# The strain along [010] under uniaxial stress at which GaInAsP (Pmm2) reaches a chosen volume per atom

The task is to find the strain along [010] under uniaxial stress at which the volume per atom of GaInAsP (Pmm2) reaches 23.95 Å³, within 0.02 Å³. We answer it with SevenNet-l3i5+D3(BJ) calculations in SevenNet. Here the available settings are -1.2, 0, +1.2 and +2.4 %, and results exist for no others.

A first calculation at +1.2 % yields 24.22 Å³. The result up to now is too high. It is known that stretching a crystal usually gives it more volume, so the setting should be changed in that sense, and we therefore try 0 %, obtaining 24.09 Å³. The linear estimate from the last two runs is about −1.3 %, so the next run is at the nearest available setting, −1.2 %. It gives 23.95 Å³. That is close enough to the target, and the search is complete after three runs.